### Finding the share of Hf replaced by Zr that gives Hf3AlN (Cmcm) the wanted lattice parameter c

At which share of Hf replaced by Zr does the lattice parameter c of Hf3AlN (Cmcm) reach 8.8815 Å, within 0.0030 Å? I ran MS-PBEl calculations in VASP to find out. The settings we could run are 0, 33.3, 66.7, 83.3 and 100 %. Nothing in between was computed.

Run 1 at 100 % comes out at 9.0086 Å. First run: an extreme setting, and the value is too high. There is nothing further out in that direction, so the search moves the other way. 66.7 % gives 8.8809 Å. Good enough. The search ends here, after two runs in total.